The aim here is to find the biaxial strain in the (001) plane that gives TiWO5 (Pmn2_1) a density of 5.543 g/cm³, within 0.020 g/cm³. All runs use PBE, in VASP 6.6.1. Runs are available only at -2.4, -1.2, 0, +1.2 and +2.4 %.

At +1.2 %, the first run gives 5.380 g/cm³. The result so far is too low. Since stretching a crystal usually lowers its density, the next setting is -1.2 %. It gives 5.535 g/cm³. That is within the tolerance, so no further run is needed.